### Controlling the density of SrGaSiH (P3m1) through the biaxial strain in the (10-10) plane

A search was made for the biaxial strain in the (10-10) plane at which the density of SrGaSiH (P3m1) equals 4.215 g/cm³ to within 0.020 g/cm³, using r2SCAN as implemented in VASP. Only the settings -2.4, -1.2, 0, +1.2 and +2.4 % can be examined, as the runs are restricted to these values.

Starting at -2.4 %, the calculation gives 4.290 g/cm³. Because stretching a crystal usually lowers its density, a result that is too high points to the side of the range where -1.2 % lies, and the run at that setting gave 4.209 g/cm³.

This lies within the tolerance, and the search ended there. An interpolation between the calculated points places an exact value of 4.215 g/cm³ near -1.29 %.